Tuning the band gap of NaNbO3 (R-3) by biaxial strain in the (0001) plane

The question is which biaxial strain in the (0001) plane gives NaNbO3 (R-3) a band gap of 3.991 eV, within 0.009 eV. Runs at several settings with PBEsol in the unnamed plane-wave code answer it. For reference, the available settings are -2, -1, 0, +1 and +2 %, and no others.

We begin at 0 %, which gives 4.123 eV. That lies too high. To see how the value responds, a second run follows at -2 %, giving 4.183 eV.

The value moved away from the target. We therefore turn to +1 %, on the other side, which gives 4.064 eV. A straight line through the last two runs reaches the target at about +2.8 %. The nearest available setting is +2 %, which gives 3.995 eV. This lies within the tolerance, so the search ends after four runs.